# Finding the biaxial strain in the (001) plane at which ZrNbN2 (P4/mmm) reaches a target density

Target: a density of 7.46 g/cm³ (tolerance 0.02 g/cm³) for ZrNbN2 (P4/mmm), to be reached by adjusting the biaxial strain in the (001) plane. Method r2SCAN, code unnamed. No settings other than 0, +1.2, +2.4 and +3.6 % can be run.

Run 1, at 0 %: 7.74 g/cm³. Value too high. The correction follows from the fact that stretching a crystal usually lowers its density, so +1.2 % is run next and gives 7.60 g/cm³. A straight line through the last two runs reaches the target at about +2.4 %. The nearest available setting is +2.4 %, which gives 7.47 g/cm³. That meets the target of 7.46 g/cm³. Search complete.